Matching a wanted band gap within crystals that contain silicon

The goal is a crystal with a band gap of 2.616 eV. A deviation of up to 0.200 eV is accepted. There are 11 crystals that contain silicon to choose from. We calculate them one by one with B3LYP in VASP 6.6.1. A separate relaxation with PBEsol gave the crystal structures used here. The table below gives the known mean atomic mass of each candidate.

| candidate | structure | mean atomic mass (u) |
|---|---|---|
| CdSiN2 | P3m1 | 42.13 |
| SiC | zinc blende | 20.05 |
| TiSiO4 | Cmmm | 23.32 |
| SiO2 | fluorite | 20.03 |
| Rb2SiI5Br | I4mm | 101.49 |
| Si4Ge5Sn | I-4m2 | 59.42 |
| SiPbC2 | P6_3mc | 64.83 |
| TiSiO4 | P2 | 23.32 |
| TiSiC2 | R3m | 24.99 |
| ZrHf2SiO8 | I-4m2 | 50.36 |
| Si3Ge5Sn2 | I-4m2 | 68.48 |

Earlier work on crystals that contain silicon shows a trend. A higher mean atomic mass mostly comes with a smaller band gap. The next candidate is chosen with this in mind.

For Si4Ge5Sn, the first candidate, the band gap is 1.364 eV. This lies below the target. We therefore try CdSiN2, whose mean atomic mass is lower, at 42.13 u. Its result is 1.032 eV. CdSiN2 does not follow the rule of thumb. Its result is further from the target. Other factors besides the mean atomic mass must matter. We go on. Since the result is too low, SiO2 comes next. Its mean atomic mass of 20.03 u is lower. The calculation gives 3.910 eV. From the last two results, a linear estimate gives a mean atomic mass of about 29.97 u. Among the remaining crystals, TiSiC2 is nearest, at 24.99 u. The calculation gives 2.524 eV. This is the crystal that was sought.